This section identifies which of 12 films that contain germanium reaches an electron affinity of 3.40 eV to within 0.05 eV. Each candidate is calculated in turn with r2SCAN in the unnamed plane-wave code. The crystal structures had been relaxed with PBE before these calculations.

Earlier calculations give the band gap for every candidate, as listed in the following table.

| candidate | crystal structure | film | band gap (eV) |
|---|---|---|---|
| MgZn3CdGeO6(10-10) | – | 10 Å, Ge at the surface | 1.6 |
| GeO2(110) | rutile | 12.7 Å | 1.8 |
| GeSn4C3(11-20) | R3m | 7.5 Å | 0.6 |
| Ge2Sn2C(010) | Cm | 3.9 Å | 0.7 |
| AuGe2SbTe5(11-20) | P3m1 | 8.6 Å | 0.5 |
| Si2Ge5C3(11-20) | R3m | 6.9 Å | 0.3 |
| Ge2Sn(11-20) | P-3m1 | 8.6 Å, H-capped | 0.8 |
| GeSn(010) | P2_1/m | 4.4 Å, H-capped | 1.7 |
| Si2GeSn(11-20) | P3m1 | 4.1 Å, H-capped | 2.8 |
| K2Au2GeSe4(001) | Fddd | 11.8 Å | 1.9 |
| TiGe(0001) | P6_3/mmc | 7.6 Å | 0.4 |
| Si3GeSn2C4(11-20) | P3m1 | 3.4 Å | 1.1 |

The choice of candidates follows a trend from earlier results for films that contain germanium: a larger band gap mostly comes with a smaller electron affinity.

The calculation begins with Si2GeSn(11-20) and yields 2.82 eV. This is below the target, so a crystal with a smaller band gap is next: K2Au2GeSe4(001), with 1.9 eV. It gives 3.31 eV. Linear estimation from the last two results points to a band gap of about 1.7 eV. We take GeSn(010), whose band gap of 1.7 eV is the closest available, and obtain 3.41 eV. The search is thus complete after three runs, with this crystal as the result.